### Searching among crystals that contain oxygen for a prescribed volume per atom

The volume per atom is to be calculated, candidate by candidate, for 10 crystals that contain oxygen until one matches 16.22 Å³ within 0.20 Å³. All runs use PBE+U in VASP.

The following table gives the known mean atomic mass of every candidate.

\begin{tabular}{lrr}
\hline
candidate & structure & mean atomic mass (u) \\
\hline
V3Mn3Tl4O12 & F222 & 60.32 \\
V3RuO9 & C2/c & 30.61 \\
RbCo2Ag7O6 & C2/m & 65.90 \\
Sr3VAuO6 & R-3c & 55.16 \\
CdAl2O4 & spinel & 32.91 \\
V5AgO8 & Pmna & 35.04 \\
MnHgSbO4 & P4\_322 & 63.04 \\
Ca2NiWO6 & P2\_1/c & 41.87 \\
Na2MnO3 & C2/m & 24.82 \\
CaCoSi2O6 & C2/c & 25.12 \\
\hline
\end{tabular}

Earlier results for crystals that contain oxygen show that a higher mean atomic mass mostly goes with a larger volume per atom, which guides the choice of candidates.

The search begins with V5AgO8. Its calculated volume per atom is 11.86 Å³.

This is too low, so a crystal with a higher mean atomic mass follows: RbCo2Ag7O6, with 65.90 u. It gives 16.19 Å³.

After two runs, this crystal is identified as the one sought.